Goal: find a crystal among 13 point defects in crystals that contain oxygen with a substitution energy of 3.818 eV ± 0.300 eV. Each candidate gets its own PBEsol run in the unnamed code. The table lists the change in volume per atom of each candidate, known from previous calculations.

| candidate | crystal structure | defect | change in volume (%) |
|---|---|---|---|
| Ba2TiNbO6 | P4/mmm | F-doped, cell of 30 atoms | 0.8 |
| GdTaO4 | C2/c | Cl-doped, cell of 24 atoms | 5.7 |
| LiMg6MnO8 | P4/mmm | Cl-doped, cell of 32 atoms | 5.9 |
| SrO2 | Cmcm | Na-doped, cell of 48 atoms | −0.4 |
| SrRu2O6 | P-31m | N-doped, cell of 27 atoms | 0.1 |
| Mg3Zn2O5 | I4/mmm | Bi-doped, cell of 50 atoms | 4.9 |
| InBiO3 | R3c | Ti-doped, cell of 40 atoms | −2.7 |
| Si2GeO6 | C2 | Bi-doped, cell of 36 atoms | 3.5 |
| ZrO2 | P4_2/nmc | Ca-doped, cell of 48 atoms | 1.1 |
| Mg2ZnCdO4 | P4/mmm | N-doped, cell of 32 atoms | −0.4 |
| YPO4 | I4_1/amd | N-doped, cell of 36 atoms | 0.6 |
| MgTi2O5 | Cmcm | Ag-doped, cell of 48 atoms | 1.5 |
| Ba2TiRuO6 | Fm-3m | Ta-doped, cell of 40 atoms | 1.1 |

For point defects in crystals that contain oxygen, previous results show the substitution energy is mostly higher where the change in volume per atom is larger. We use this to pick the next candidate.

Starting with Cl-doped GdTaO4, the calculated substitution energy is 4.839 eV. That's too high, so next is a crystal with a smaller change in volume per atom: Bi-doped Si2GeO6, at 3.5 %. It gives 3.701 eV. So this crystal is the one, and no further candidates need checking.